Among 12 films with (11-20) faces, one with an ionisation energy of 5.30 eV within 0.07 eV is searched for. Each candidate is calculated in turn with PBEsol using CP2K. Prior to these calculations, the structures had been relaxed with r2SCAN.

For each candidate, the band gap from previous calculations is shown in the table below.

| candidate | crystal structure | film | band gap (eV) |
|---|---|---|---|
| Al3Ga2Sb4P(11-20) | R3m | 8.5 Å | 0.7 |
| MgZn4S5(11-20) | R3m | 7.8 Å | 2.6 |
| SrCaCu2P2(11-20) | P-3m1 | 4.0 Å | 0.9 |
| InGaZnO4(11-20) | R3m | 8.3 Å | 1.3 |
| ScGaN2(11-20) | P3m1 | 5.0 Å | 1.5 |
| Si5Sn(11-20) | P3m1 | 8.0 Å, H-capped | 1.2 |
| KLuS2(11-20) | R-3m | 4.0 Å | 2.9 |
| MgCdTe2(11-20) | R3m | 9.2 Å | 1.9 |
| Ga3In2As4P(11-20) | R3m | 8.2 Å | 1.0 |
| MgZnTe2(11-20) | P3m1 | 8.8 Å | 2.2 |
| LaAlO3(11-20) | R-3c | 8.0 Å | 3.7 |
| AlAs(11-20) | wurtzite | 14.0 Å | 1.4 |

The choice is guided by a trend seen in earlier results for films with (11-20) faces: the band gap and the ionisation energy mostly rise together. For Ga3In2As4P(11-20), the first candidate, the ionisation energy comes out as 4.98 eV. Since the value is too low, AlAs(11-20) is calculated next for its larger band gap of 1.4 eV. The result is 5.23 eV. The search among the crystals ends here, since this one fulfils the condition.